Screening crystals of three elements for a target longitudinal speed of sound

Target: a longitudinal speed of sound of 7.0 km/s, within 0.1 km/s, among 14 crystals of three elements. Calculations run one candidate at a time, with PBEsol in the unnamed plane-wave code. The table gives the mean atomic mass of each candidate, known in advance.

```
candidate  structure  mean atomic mass (u)
HfTiPd6       P4/mmm                 108.1
NbAl2Ru        I-4m2                  62.0
CaRu4Sn6       I-42m                 105.1
ZrHfCu          I4mm                 111.1
Hf2TaC3        P-3m1                  95.7
TiNbB4        P6/mmm                  30.7
LaRuC         P4/nmm                  84.0
ScNiGe         P-62m                  58.8
InAg6Sn        P-6m2                 110.1
NbVN2           P3m1                  43.0
TiIr2W        P4/mmm                 154.0
In2SeS        P4/nmm                  85.2
TiNbMo2      Heusler                  83.2
Y3Mg2Al        P-3m1                  57.1
```

Among crystals of three elements, a higher mean atomic mass has mostly gone with a lower longitudinal speed of sound in earlier results, so that guides which candidate to try. First candidate: TiIr2W, with a longitudinal speed of sound of 5.2 km/s. That is below the target, so the next candidate should have a lower mean atomic mass: ZrHfCu, whose mean atomic mass is 111.1 u. It gives 4.4 km/s. ZrHfCu breaks the rule of thumb: its result lies further from the target. The mean atomic mass does not settle everything, and the search continues. To raise the result, the next crystal has a lower mean atomic mass: NbAl2Ru, at 62.0 u. Its calculation gives 6.1 km/s. The last two results give a linear estimate of about 36.0 u for the mean atomic mass. Among the remaining crystals TiNbB4 is closest, at 30.7 u. It gives 10.3 km/s. A straight line through the last two results puts the target at a mean atomic mass of about 55.3 u. Of those left, Y3Mg2Al comes nearest (57.1 u) and gives 5.0 km/s. Following a straight line through the last two results, a mean atomic mass of about 47.1 u should fit. NbVN2, with 43.0 u, is the nearest remaining and gives 7.0 km/s. Found after six runs: this crystal is within the tolerance of the target value.